Here we search among 16 crystals that contain zinc for a crystal with a density of 5.72 g/cm³, give or take 0.10 g/cm³. Each candidate is calculated separately with SevenNet-l3i5 in SevenNet. The following table lists the candidates together with their mean atomic mass, which is already known.

| candidate | mean atomic mass (u) |
|---|---|
| Zn3CdO4 (Cm) | 47 |
| Zn3Al2GaIn3O12 (Cm) | 41 |
| Mg3ZnO4 (P4/mmm) | 25 |
| HfZn2GeO6 (R3) | 48 |
| Zn2TeSe (P3m1) | 84 |
| Zn2Ge2C3 (R3m) | 45 |
| MgZn3O4 (Pm) | 36 |
| MgZnSi2O6 (R3) | 24 |
| Zn2Be2TeSe3 (Pmm2) | 64 |
| Li2ZnGeO4 (C2/m) | 27 |
| Sc2ZnAl (P4/mmm) | 46 |
| Ca6Ti2ZnCoO12 (R32) | 30 |
| ZnCd5SeS5 (P2) | 72 |
| Zn3Pt3SnSb (Pmm2) | 128 |
| ZnCd3O4 (Pmm2) | 58 |
| Zn2SO4 (P2/c) | 32 |

Earlier results for crystals that contain zinc show that those with a higher mean atomic mass mostly have a higher density as well, and we can use this to guide our choice.

The first candidate is Zn2SO4, and the calculation gives a density of 3.53 g/cm³. That falls short of the target, so we move to a higher mean atomic mass and calculate ZnCd3O4 (58 u). The result is 6.43 g/cm³. From a linear estimate based on the last two results, the target lies at a mean atomic mass of about 52 u. Among those left, HfZn2GeO6 is nearest (48 u) and gives 7.31 g/cm³. For HfZn2GeO6 the rule of thumb fails, since the value moved away from the target. We keep in mind that the mean atomic mass is not all that counts and continue. To bring the value down toward the target, we pick a crystal with a lower mean atomic mass, namely MgZn3O4 with 36 u. It yields 4.77 g/cm³. Estimate by straight line: mean atomic mass ≈ 40 u. Next Zn3Al2GaIn3O12 (41 u): 5.73 g/cm³. Since this result falls within the tolerance, we have found the crystal that matches 5.72 g/cm³, after five runs.